The aim is to find the strain along [110] under uniaxial stress at which the mean nearest-neighbour distance of SrB6 (Pm-3m) reaches 1.8855 Å, within 0.0010 Å. Calculations with PBEsol in Quantum ESPRESSO 7.5 are used. Results can be obtained for -2.25, -1.5, -0.75 and 0 %, but not for intermediate or other settings.

The first run, at -2.25 %, gives 1.8734 Å. As the value is too low and stretching a crystal usually moves its atoms apart, the next run uses -1.5 %. The result is 1.8782 Å.

The direction was right, the step too short. A run further on, at 0 %, gives 1.8884 Å. Fitting a straight line to the last two runs puts the target near -0.43 %. At -0.75 %, the nearest available setting, the result is 1.8832 Å. No available setting reaches the target of 1.8855 Å within tolerance. The results for the neighbouring settings -0.75 % and 0 % bracket it, but neither is close enough. The closest is -0.75 %, with 1.8832 Å, and a straight line between the two results reaches the target at about -0.42 %.